Calculations with MACE-MPA-0 in MACE are used to find the biaxial strain in the (0001) plane at which TaW2N3 (R32) has a mean nearest-neighbour distance of 2.2028 Å, to within 0.0010 Å. Calculations are available for 0, +1, +2 and +3 % only.

At 0 %, the first run yields 2.1832 Å.

So far the value is too low. +2 % is tried next, since stretching a crystal usually moves its atoms apart. It gives 2.1975 Å.

Linear estimation from the last two results gives about +2.7 %. At +3 %, the nearest setting available, 2.2032 Å is obtained.

This result lies within the tolerance, so no further runs are made.